This exercise finds the biaxial strain in the (001) plane giving Zn3SeS2 (I-4m2) a mean nearest-neighbour distance of 2.3354 Å, within 0.0005 Å. All runs are PET-OMAD-S calculations in UPET. The calculations can be set up for the following settings and no others: -1.5, -1, -0.5 and 0 %.

At 0 %, the first calculation yields 2.3453 Å. So far the result is too high. We know that stretching a crystal usually moves its atoms apart. This points to -0.5 % as the next setting, which gives 2.3421 Å. Fitting a straight line to the last two results puts the target near -1.55 %. The run at -1.5 %, the nearest setting, gives 2.3357 Å. The deviation from the target of 2.3354 Å is within the tolerance, so no further runs are needed.

The following table summarizes every run in the order in which it was performed.

| strain (%) | mean nearest-neighbour distance (Å) |
|---|---|
| 0 | 2.3453 |
| -0.5 | 2.3421 |
| -1.5 | 2.3357 |